A target band gap among films that contain chlorine

We calculate the band gap of 11 films that contain chlorine one by one with PBEsol in GPAW until one reaches 1.64 eV within 0.20 eV. Earlier calculations give the mean nearest-neighbour distance of each candidate, as the following table lists.

| candidate | crystal structure | film | mean nearest-neighbour distance (Å) |
|---|---|---|---|
| LiAgCl2(110) | P4/mmm | 5.3 Å | 2.54 |
| RbCl(110) | CsCl type | 16.5 Å | 3.34 |
| CsRbCl2(110) | P4/mmm | 13.5 Å | 3.30 |
| Na2CdCl4(010) | Pbam | 5.9 Å | 2.60 |
| Cd4SbPCl2(11-20) | – | 9 Å, Sb at the surface | 2.54 |
| Cd4AsPCl2(11-20) | – | 9 Å, As at the surface | 2.51 |
| RbK2Cl3(010) | Immm | 9.5 Å | 3.13 |
| CuCl(110) | zinc blende | 7.5 Å | 2.24 |
| KNa2Cl3(010) | Immm | 14.8 Å | 2.83 |
| K4NaCl5(001) | I4/m | 9.2 Å | 2.96 |
| Na3Ag2Cl5(001) | – | 14 Å, Ag at the surface | 2.72 |

Earlier results establish a rule that holds for films that contain chlorine: the mean nearest-neighbour distance and the band gap mostly rise together. This rule steers the search.

For the first candidate, Na2CdCl4(010), the calculation yields 3.99 eV.

To bring the result down, we take a crystal with a smaller mean nearest-neighbour distance, namely CuCl(110) at 2.24 Å. Its result is 1.41 eV.

We continue with Cd4AsPCl2(11-20), whose mean nearest-neighbour distance is larger at 2.51 Å, because the last result is too low. This yields 0.83 eV.

Contrary to the rule of thumb, Cd4AsPCl2(11-20) takes the result further from the target, which shows that the mean nearest-neighbour distance is not all that counts. To bring the result up, we take a crystal with a larger mean nearest-neighbour distance, namely LiAgCl2(110) at 2.54 Å. Its result is 1.64 eV.

This crystal is the one the search looks for, so it ends here.